# Pressure and the lattice parameter b of Co4NiSi10 (Immm): locating a target value

Exercise: at which pressure does the lattice parameter b of Co4NiSi10 (Immm) reach 5.323 Å, within 0.004 Å? We answer this with calculations using SevenNet-0 in SevenNet. The allowed settings are 0, 2, 4 and 8 GPa. We cannot run a calculation at any other setting.

The first setting is 2 GPa. The value there is 5.299 Å.

The value so far is too low. We know that pressure usually shortens the lattice parameters. So the next setting is 0 GPa, on the side this points to. It gives 5.321 Å.

This meets the target of 5.323 Å within the tolerance. The search took two runs.